Calculations with PBEsol in VASP were used to determine at which share of Na replaced by Li the Poisson's ratio of NaYS2 (R-3m) comes to 0.2316, within 0.0005. Runs are available at 0, 33.3, 66.7 and 100 % and at no other settings, which means the setting in question can only be one of these.

A first calculation at 100 % yields 0.2422. With the first run placed at an extreme setting and its result too high, the remaining choices all lay on one side of it. The search therefore continued with 66.7 %, and the result there was 0.2376. A linear estimate from the last two results places the target near 23 %. The closest setting available is 33.3 %, where the value is 0.2344. From a straight line through the last two runs, the target should be reached at about 4 %. The next run is therefore made at 0 %, the nearest setting available, and gives 0.2317. The run at 0 %, with 0.2317, meets the target of 0.2316, and the search ends after four runs.